Using GPAW 26.7.0 with r2SCAN, we go through 10 crystals of four elements, one at a time, to find a volume per atom of 11.843 Å³ within 0.500 Å³. For every candidate, the mean atomic mass is already known and listed here.

```
candidate           mean atomic mass (u)
YAlIn2O6 (R3)                       44.2
ZnAg2GeS4 (I-42m)                   60.2
TaNb3Si3Ge (Pm)                     77.1
YNbNi2Sn2 (R3m)                     89.4
Cu2HgSnSe4 (I-4)                    95.3
LaCrTeO6 (P-31c)                    46.1
Si3SnPbC3 (Pm)                      55.8
Ba2ZnTeO6 (Fm-3m)                   56.4
Cs2AgSbBr6 (Fm-3m)                  97.5
Mg2AlGaAu4 (P-3m1)                 116.6
```

Earlier results for crystals of four elements show that those with a higher mean atomic mass mostly have a larger volume per atom. We use this to guide the choice. Our first calculation is for LaCrTeO6, and it gives a volume per atom of 13.351 Å³. That is too high, so the next candidate should have a lower mean atomic mass: YAlIn2O6, with 44.2 u. It gives 12.028 Å³. This is close enough, so the search ends with this crystal after two runs.